Finding the share of P replaced by As at which B2PN (R3m) reaches a chosen density

Using tblite 0.8.0 with GFN1-xTB, several runs were made to find the share of P replaced by As at which B2PN (R3m) has a density of 3.10 g/cm³, allowing a difference of 0.08 g/cm³. No settings other than 0, 25, 50, 75 and 100 % can be used in the calculations.

At 50 %, the first calculation gives 3.92 g/cm³.

The result lies above the target, but with only one run it is not clear which way to move. A second run at 100 % gives 4.72 g/cm³.

The result is further from the target than before. The next run is therefore at 25 %, on the other side, and gives 3.51 g/cm³.

This moved in the right direction, but not by enough. A run further on, at 0 %, gives 3.08 g/cm³.

With this value inside the tolerance, the search is finished.

Interpolation between the runs gives about 1.2 % as the setting for exactly 3.10 g/cm³.